Question: which of these 12 crystals that contain tin reaches an effective hole mass of 1.08 mₑ, within 0.06 mₑ? I answer it by calculating candidates one by one with GLLB-SC in GPAW. I took the crystal structures from earlier relaxations with PBEsol.

Here is the minimum direct gap of each candidate as known from earlier calculations.

| candidate | structure | minimum direct gap (eV) |
|---|---|---|
| SiGeSn2O8 | Immm | 3.54 |
| Sn2CN4 | Aea2 | 3.49 |
| Hf3SnO8 | I-42m | 6.46 |
| TiPdSn | half-Heusler | 1.40 |
| Si3GeSn2 | Imm2 | 0.45 |
| Si3Ge2SnN8 | C2/m | 2.86 |
| SiSnS4 | I-4 | 3.90 |
| Si5SnC6 | P3m1 | 3.21 |
| GeSnTeS | R3m | 0.37 |
| SnPbO3 | cubic perovskite | 4.70 |
| HfPdSn | half-Heusler | 1.37 |
| CdSn2PbS4 | C2/m | 1.27 |

Earlier results for crystals that contain tin show that those with a larger minimum direct gap mostly have a larger effective hole mass. I use this to choose the next candidate.

First I calculate CdSn2PbS4: 0.26 mₑ. To bring the value up I need a larger minimum direct gap, so I calculate SiGeSn2O8 (3.54 eV) and find 1.59 mₑ. The straight line through the last two results crosses the target at a minimum direct gap of about 2.67 eV. I therefore calculate Si3Ge2SnN8 (2.86 eV), which gives 0.76 mₑ. I draw a straight line through the last two results. It meets the target at a minimum direct gap near 3.12 eV, so I take Si5SnC6, with 3.21 eV, and get 0.63 mₑ. With Si5SnC6 I went further from the target, contrary to the rule of thumb. The minimum direct gap alone does not decide the matter, and I go on. Since that falls short, I pick Sn2CN4, with the larger minimum direct gap of 3.49 eV. Its result is 1.09 mₑ. This is the crystal I was looking for, found after five runs.